Calculations with PET-OMAD-S in UPET 0.3.1 were used to find, among 11 crystals of space group R3m that contain antimony, one whose volume per atom is 28.974 Å³, within 0.500 Å³. One candidate was calculated at a time. For each candidate, the mean atomic mass, which was known beforehand, is given in the following table.

| candidate | mean atomic mass (u) |
|---|---|
| TaZnSb2 | 122.5 |
| InAlSb2 | 96.3 |
| B2SbAs | 54.6 |
| In5Sb4As | 113.6 |
| Al2Ga2Sb3As | 79.2 |
| Li2Zn2AlSb | 48.9 |
| Ga4SbAs2P | 72.7 |
| Al2SbAs | 62.7 |
| HgSbAs | 132.4 |
| Ga2SbAs | 84.0 |
| ZrHfRu2Sb2 | 119.2 |

For crystals of space group R3m that contain antimony, a higher mean atomic mass has been found in earlier results to go mostly with a larger volume per atom. The choice was guided by this.

The first calculation was done for B2SbAs and gave a volume per atom of 15.705 Å³.

To bring the result up, TaZnSb2 was taken next, as its mean atomic mass of 122.5 u is higher. It gave 28.836 Å³.

This lies within the tolerance, and the search was stopped after two runs, with this crystal as the result.